Here's the question. We have 14 films with (11-20) faces. Which one has an electron affinity of 4.47 eV, within 0.08 eV? We calculate the electron affinity with vdW-DF-C09 in SIESTA, one candidate at a time. Before these runs, the structures had already been relaxed, using PBEsol. Here is what earlier calculations give for the band gap of each candidate.

| candidate | crystal structure | film | band gap (eV) |
|---|---|---|---|
| GaInSbN(11-20) | R3m | 3.9 Å | 1.6 |
| ScAlN2(11-20) | P3m1 | 8.3 Å | 2.2 |
| Al3Ga2AsP4(11-20) | R3m | 5.8 Å | 0.3 |
| Mg3ZnO4(11-20) | R-3m | 6.0 Å | 1.5 |
| NaSnN(11-20) | P6_3mc | 10.0 Å | 0.8 |
| MgZn4Se4S(11-20) | R3m | 8.0 Å | 2.4 |
| Pb5Te2Se2S(11-20) | R3m | 4.4 Å | 1.4 |
| CdPbSeS(11-20) | R3m | 4.1 Å | 1.9 |
| LiTaO3(11-20) | R3c | 7.7 Å | 3.0 |
| GaAs(11-20) | wurtzite | 6.0 Å | 0.9 |
| CdSnP2(11-20) | R3m | 8.3 Å | 0.6 |
| Ga2PN(11-20) | P3m1 | 7.0 Å | 1.1 |
| ZnSiBiAs(11-20) | R3m | 4.2 Å | 0.8 |
| InBAsP(11-20) | P3m1 | 7.4 Å | 0.8 |

Here is a useful trend. Among films with (11-20) faces, when the band gap is larger, the electron affinity is mostly smaller. Earlier results show this. We follow it. Let's begin with ZnSiBiAs(11-20). We get 4.09 eV. That's below the target. We go for a smaller band gap: Al3Ga2AsP4(11-20), with 0.3 eV. Result: 5.03 eV. From the last two points, a straight line gives a band gap of roughly 0.6 eV. CdSnP2(11-20) is closest among the rest, at 0.6 eV. We get 4.48 eV. This crystal fits. The search ends here.